**The strain along [110] under uniaxial stress that gives TiN (rock salt) a chosen uniaxial stress**

Calculations with PBE, run in GPAW, were used to find the strain along [110] under uniaxial stress that brings the uniaxial stress of TiN (rock salt) to 4.429 GPa, allowing a deviation of 0.400 GPa. For this question the available runs cover -1, -0.5, +0.5 and +1 % only.

At +0.5 %, the starting point, the calculation yields 2.174 GPa. Given that more stretching needs more tensile stress, a result that is too low calls for a move toward +1 %. The run there gives 4.290 GPa. The result lies within the allowed deviation from the target, so the search ends after two runs.